To find, among 9 crystals that contain gold, the one with a longitudinal speed of sound of 3.757 km/s, within 0.030 km/s, I calculated the candidates one by one using PET-OMAD-S in UPET 0.3.1. Earlier calculations give the mean nearest-neighbour distance for every candidate, and I have collected these in the following table.

| candidate | mean nearest-neighbour distance (Å) |
|---|---|
| Cu2Au (cubic Laves) | 2.54 |
| AuSb4 (C2/c) | 2.80 |
| Cu3AuSn4 (C2/m) | 2.59 |
| CuAgAu (I4mm) | 2.67 |
| InAg2Au (P3m1) | 2.87 |
| La2Al2Au6SiSn (C2/m) | 2.74 |
| Au2Bi (cubic Laves) | 2.97 |
| InAg2Au (P-3m1) | 2.88 |
| AgAu (P4/mmm) | 2.85 |

The choice was guided by earlier results for crystals that contain gold, where those with a larger mean nearest-neighbour distance mostly have a lower longitudinal speed of sound.

My first choice was Cu2Au, and its longitudinal speed of sound turned out to be 3.981 km/s. Being too high, the result pointed to a crystal with a larger mean nearest-neighbour distance. That was CuAgAu, at 2.67 Å, with a result of 3.754 km/s. This is therefore the crystal the search was meant to find, reached after two runs.